**Which of the films that contain zinc reaches a given electron affinity**

To find a crystal with an electron affinity of 4.02 eV, within 0.02 eV, candidates from a set of 9 films that contain zinc are calculated one by one. The calculations use LDA in CP2K 2026.2. Structural relaxation was done beforehand with HSE06, and the values here were calculated on those structures.

For each candidate, the band gap is already known from previous calculations. These values are listed below.

```json
[
  {"candidate": "Zn2Cd3Te3S2(11-20)", "crystal structure": "R3m", "film": "6.4 Å", "band gap (eV)": 1.59},
  {"candidate": "HgZnTe2(110)", "crystal structure": "I-42d", "film": "8.9 Å", "band gap (eV)": 1.19},
  {"candidate": "Mg2ZnCdO4(11-20)", "crystal structure": "P3m1", "film": "5.0 Å", "band gap (eV)": 1.53},
  {"candidate": "ZnAlNO(100)", "crystal structure": "Pca2_1", "film": "8.2 Å", "band gap (eV)": 1.82},
  {"candidate": "Zn4CdTeSe4(100)", "crystal structure": "Imm2", "film": "8.2 Å", "band gap (eV)": 1.44},
  {"candidate": "Zn3HgS4(11-20)", "crystal structure": "P3m1", "film": "3.9 Å", "band gap (eV)": 2.39},
  {"candidate": "Y2ZnNiO6(11-20)", "crystal structure": "R-3", "film": "5.4 Å", "band gap (eV)": 0.39},
  {"candidate": "ZrZnN2(11-20)", "crystal structure": "P3m1", "film": "6.5 Å", "band gap (eV)": 2.14},
  {"candidate": "Zn2GaNO2(100)", "crystal structure": "Cmc2_1", "film": "4.8 Å", "band gap (eV)": 1.66}
]
```

Within films that contain zinc, previous results show an opposite trend between the two properties: as the band gap increases, the electron affinity mostly decreases. The next candidate is chosen with this in mind. For the first candidate, Zn2Cd3Te3S2(11-20), the calculation gives 4.05 eV. To bring the result down, the search picks a crystal with a larger band gap: Zn2GaNO2(100) (1.66 eV). It gives 4.14 eV. Contrary to the rule of thumb, Zn2GaNO2(100) moved the result away from the target. The band gap alone does not decide the outcome, and the search goes on. To bring the result down, the search picks a crystal with a larger band gap: ZnAlNO(100) (1.82 eV). It gives 4.02 eV. The search stops here, since this crystal is the one that was looked for.